**Finding the biaxial strain in the (001) plane that gives Al9CuAgIr (P4mm) the wanted density**

This memo describes a search for the biaxial strain in the (001) plane at which Al9CuAgIr (P4mm) has a density of 5.498 g/cm³, within 0.008 g/cm³. Each run is a calculation with MACE-MPA-0 in MACE. Runs are possible at 0, +0.75, +1.5 and +2.25 % and at no other setting.

The first run, at 0 %, gives 5.512 g/cm³. So far the result is too high. It is known that stretching a crystal usually lowers its density, and this points to +1.5 % as the next setting. That run gives 5.436 g/cm³. With the target between the results at 0 % and +1.5 %, the run at +0.75 % comes next and gives 5.474 g/cm³. No available setting meets the tolerance. The target of 5.498 g/cm³ lies between the results for the neighbouring settings 0 % and +0.75 %, but neither result is close enough. The nearer one is 0 %, at 5.512 g/cm³. A straight line between the two results reaches 5.498 g/cm³ at about +0.28 %.

The table below lists every run described above, in the order in which they were carried out.

```
strain (%)  density (g/cm³)
0                     5.512
1.5                   5.436
0.75                  5.474
```